**Finding the pressure at which K3Sb (Fm-3m) has a given density**

Find the pressure for which the density of K3Sb (Fm-3m) equals 2.92 g/cm³, within 0.01 g/cm³. The calculations use PBEsol and run in VASP. A calculation is possible at 0, 0.5, 1 and 1.5 GPa, but at no other setting.

We start at 0 GPa. The result is 2.68 g/cm³.

We have a value that is too low. It is known that pressure raises the density. This points to 0.5 GPa as the next setting. That run gives 2.77 g/cm³.

By a linear estimate, the target is reached at about 1.33 GPa. We take 1.5 GPa, the nearest setting. The run gives 2.92 g/cm³.

That is within the tolerance, and no further run is needed.